# The biaxial strain in the (001) plane that gives GaSb (zinc blende) a chosen density

The task is to find a biaxial strain in the (001) plane for GaSb (zinc blende). At that biaxial strain in the (001) plane, the density should be 5.637 g/cm³, within 0.010 g/cm³. Calculations with M06-SX in VASP 6.6.1 answer this. The settings at which a calculation may be performed are restricted to -2, -1, 0, +1 and +2 %.

Start at 0 %. The result is 5.569 g/cm³. So far the result was too low. It is known that stretching a crystal usually lowers its density. That pointed to -2 % as the next setting. The run gave 5.694 g/cm³. A linear estimate from the last two runs points to about -1.1 %. The run at -1 % is the nearest possible. Its value is 5.630 g/cm³. The value is close enough to the target. No further runs are needed.